Search among films with (001) faces for a crystal with a prescribed electron affinity

The question addressed was which of 11 films with (001) faces attains an electron affinity of 3.788 eV, within 0.100 eV. The electron affinity was calculated successively for single candidates, using HSE06@PBE with GPAW 26.7.0. All structures had been relaxed previously, using PBE. From earlier calculations, the following values of band gap are available for the candidates.

```
candidate     crystal structure    film  band gap (eV)
PbS(001)              rock salt  12.1 Å          1.822
CaO(001)              rock salt   9.7 Å          4.272
BaWO4(001)               I4_1/a  12.9 Å          6.273
ZnSn2O5(001)               Cmcm  15.6 Å          2.212
KF(001)               rock salt  10.8 Å          7.102
HfSiO4(001)              I4_1/a  10.5 Å          6.547
SrMoO4(001)              I4_1/a  12.2 Å          5.473
ZnAs(001)                  Pbca   7.6 Å          1.391
MoPbO4(001)              I4_1/a   6.2 Å          4.576
Na3AsS4(001)            P-42_1c  10.8 Å          2.915
SnF2(001)              P4_12_12   8.5 Å          4.836
```

Earlier results for films with (001) faces show that those with a larger band gap mostly have a smaller electron affinity. This is used to guide the choice of candidates.

The calculations began with PbS(001), whose electron affinity came out as 3.054 eV. Since the last result was too low, a candidate with a smaller band gap was taken. For ZnAs(001) (1.391 eV), 3.750 eV was obtained. This crystal is therefore the one that was sought, and the search is ended.